The question is at which share of Sn replaced by Pt the lattice parameter c of SnS2 (CdI2 type) reaches 5.9271 Å, within 0.0400 Å. Calculations with PET-MAD-S 1.6+D3(BJ) in UPET 0.3.1 answer it. Calculations can be performed at 0, 25, 50, 75 and 100 % and at no other setting.

A first run at 75 % gives 5.2844 Å. The result lies below the target. The direction of change is not yet known. A second run follows at 25 %. It gives 5.6780 Å.

Moving on in the same direction, the next run is at 0 %. The result is 5.9141 Å. This lies within the tolerance. The search ends after three runs.

The following table gives every run described so far. The rows follow the order in which the runs were made.

```
share replaced (%),c (Å)
75,5.2844
25,5.6780
0,5.9141
```